## Matching a wanted effective electron mass across crystals of space group Cm

The search covers 9 crystals of space group Cm and looks for an effective electron mass of 0.92 mₑ, allowing 0.03 mₑ. Candidates are calculated singly with r2SCAN, using VASP 6.6.1. For each candidate, the band gap is known from previous calculations. The values are as follows.

| candidate | band gap (eV) |
|---|---|
| Ga3AsP2 | 1.45 |
| Mg2Zn3O5 | 2.09 |
| Al4Ga2Sb5As | 0.83 |
| CdHg3Pb2Te4Se2 | 0.83 |
| Cd2Bi2S4IBr | 2.10 |
| In4Te5O | 1.01 |
| AlGa4InAs5P | 1.00 |
| Cd6HgTe6Se | 0.78 |
| LaYSc2O6 | 3.73 |

In earlier results for crystals of space group Cm, crystals whose band gap is larger mostly have an effective electron mass that is larger, which serves as a guide for the selection. The first calculation, for Al4Ga2Sb5As, yields 0.20 mₑ. With the last result too low, Cd2Bi2S4IBr is chosen next for its larger band gap of 2.10 eV. Its calculation gives 0.35 mₑ. Since the result lies below the target, a crystal with a larger band gap is taken next: LaYSc2O6, at 3.73 eV, which gives 1.37 mₑ. The search finishes without success after three runs. The computed values, read together with the selection rule, narrow the expected band gap to the range from 2.10 eV to 3.73 eV, and no candidate that has not yet been run lies within it. The closest of the completed calculations was for LaYSc2O6, which gave 1.37 mₑ.